# CsNb2TlO7 (P4/mmm): volume per atom as a function of pressure

Which pressure gives CsNb2TlO7 (P4/mmm) a volume per atom of 14.656 Å³? The tolerance is 0.070 Å³. Runs with PET-OMAD-S in UPET settle this. Each run must use one of the settings 0, 2, 4 and 8 GPa.

The search starts at 0 GPa. The value there is 15.449 Å³. It is known that pressure lowers the volume per atom. The value reached so far is too high. The next run therefore uses 4 GPa. Its result is 14.692 Å³. The tolerance is met. The search is complete after two runs.